# GaInN2 (P-4m2): setting the density by way of the share of N replaced by As

Here the task is to find which share of N replaced by As gives GaInN2 (P-4m2) a density of 5.8 g/cm³, within 0.1 g/cm³, and SevenNet-0 calculations in SevenNet 0.13.0 do the work. Now, runs can be done at 0, 25, 50 and 100 %, but not at any other setting.

The first run is at 25 %, and it comes out at 6.0 g/cm³. That is too high, and from a single run we can't tell which way to move, so the second run goes at 50 %. It gives 5.8 g/cm³. That is within the tolerance of the target, so the search stops here.